### Among crystals that contain indium, one with the right maximum zone-centre phonon frequency without LO shift

To find which of 13 crystals that contain indium reaches a maximum zone-centre phonon frequency without LO shift of 317.00 cm⁻¹, to within 20.00 cm⁻¹, the candidates go through PET-OMat-S calculations in UPET 0.3.1 one at a time.

The mean atomic mass of every candidate is already known and listed below.

```
candidate          mean atomic mass (u)
InAuPdSb (P3m1)                     135
Al4In4P3N5 (Pm)                      46
In2Ni3Bi2 (C2/m)                    118
GaIn4P5 (Imm2)                       68
YSc2InN4 (Cmmm)                      44
InAgSe2 (P4/nmm)                     95
Al2In3SbAs4 (Cm)                     82
TiInO3 (R3c)                         42
AlGaIn4N6 (P3m1)                     53
InGe2BiP4 (I-4)                      74
GaIn3Bi3As (Pmm2)                   140
Ba2InPO6 (P4/mmm)                    52
Ga3InBSb5 (R3m)                      94
```

Earlier results for crystals that contain indium show that those with a higher mean atomic mass mostly have a lower maximum zone-centre phonon frequency without LO shift. This guides the choice of the next candidate. The first candidate is GaIn4P5, with a maximum zone-centre phonon frequency without LO shift of 337.85 cm⁻¹. The result is too high. Aiming lower, we pick a candidate with a higher mean atomic mass, namely InGe2BiP4 with 74 u, and obtain 323.54 cm⁻¹. This is the crystal the search was looking for, found after two runs.